## Selecting one of the crystals of space group P-42m that contain nitrogen by its elastic constant C11

The search covers 8 crystals of space group P-42m that contain nitrogen. The goal is an elastic constant C11 of 96.70 GPa, within 0.70 GPa. Each candidate is calculated in turn with PET-MAD-S 1.6 in UPET 0.3.1. For each candidate, the formation energy is already known from earlier calculations. The values follow.

```json
[
  {"candidate": "ScAlGa2N4", "formation energy (eV/atom)": -1.153},
  {"candidate": "ScAl5Ga2N8", "formation energy (eV/atom)": -1.394},
  {"candidate": "ScAl2GaN4", "formation energy (eV/atom)": -1.383},
  {"candidate": "ScGa6InN8", "formation energy (eV/atom)": -0.705},
  {"candidate": "In4As2PN", "formation energy (eV/atom)": -0.197},
  {"candidate": "YGa6InN8", "formation energy (eV/atom)": -0.637},
  {"candidate": "YAl2GaN4", "formation energy (eV/atom)": -1.232},
  {"candidate": "YAlGa2N4", "formation energy (eV/atom)": -1.008}
]
```

For crystals of space group P-42m that contain nitrogen, earlier results link formation energy and elastic constant C11. A higher formation energy usually comes with a lower elastic constant C11. The next candidate is chosen on this basis. The search starts with ScAlGa2N4. The result is 248.87 GPa. Since this exceeds the target, the search moves to a higher formation energy. In4As2PN has -0.197 eV/atom and gives 97.06 GPa. This crystal meets the target of 96.70 GPa. The search stops here.